This work finds, by PET-OMat-S calculations with UPET, the biaxial strain in the (0001) plane for which the mean nearest-neighbour distance of MnNi6O8 (R-3m) equals 2.0228 Å to within 0.0004 Å. Runs are available at -0.5, 0, +0.5 and +1 % and at no intermediate values.

We start at −0.5 % and obtain 2.0197 Å. Because stretching a crystal usually moves its atoms apart, a result that is too low points to 0 % as the next setting. This run gives 2.0229 Å. The result agrees with the target of 2.0228 Å within the tolerance, and the search is complete.